Calculations with PBE in SIESTA 5.4.2 are used to find the biaxial strain in the (001) plane at which the volume per atom of CoNi2Pd3 (Amm2) comes to 13.61 Å³, to within 0.02 Å³. Calculations are available only at 0, +1, +2 and +3 %.

Starting at 0 %, the calculation gives 13.33 Å³.

So far the result is too low. It is known that stretching a crystal usually gives it more volume. The search therefore moves to +2 %, and the result there is 13.61 Å³. This is within the tolerance of the target, and the search ends here.